### On the biaxial strain in the (001) plane at which Ga4BiAs3 (Pmm2) attains a set volume per atom

For Ga4BiAs3 (Pmm2), the biaxial strain in the (001) plane is varied until the volume per atom equals 25.79 Å³ within 0.03 Å³. All runs use SevenNet-0 in SevenNet. The available settings are limited to -1.5, -0.75, 0, +0.75 and +1.5 %.

First, +0.75 % is tried, giving 25.97 Å³.

The value so far is too high. Since stretching a crystal usually gives it more volume, 0 % was run next. It gave 25.80 Å³. This result lies within the tolerance, so no further runs are needed. Total: two runs.